# Which biaxial strain in the (001) plane gives MoGe (P2_13) the desired volume per atom

For MoGe (P2_13), we search for the biaxial strain in the (001) plane that gives a volume per atom of 15.313 Å³ within 0.030 Å³. The runs use PBEsol in GPAW. Calculations are available only at -1, 0, +1 and +2 %.

We start at 0 %. This gives 15.098 Å³.

The current result is too low. It is known that stretching a crystal usually gives it more volume. The search therefore moves to +2 %, which gives 15.510 Å³.

A straight line through the last two points meets the target near +1.0 %. We take +1 %, the nearest setting, which gives 15.303 Å³.

The result lies within the tolerance. The search ends after three runs.